The question is at which strain along [001] under uniaxial stress the transverse strain of Sr2HfRuO6 (I4/m) reaches −0.41 %, within 0.04 %. I answer it with PBEsol calculations in VASP. I can run the calculation at -1.5, -0.75, +0.75 and +1.5 % and at no other setting.

My first setting was +0.75 %, which gives −0.20 %.
Status: the value is too high. From physics, a crystal that is stretched in one direction usually shrinks across it. I therefore ran +1.5 % next, which returned −0.39 %.
This is close enough to the target of −0.41 %, and the search ends after two runs.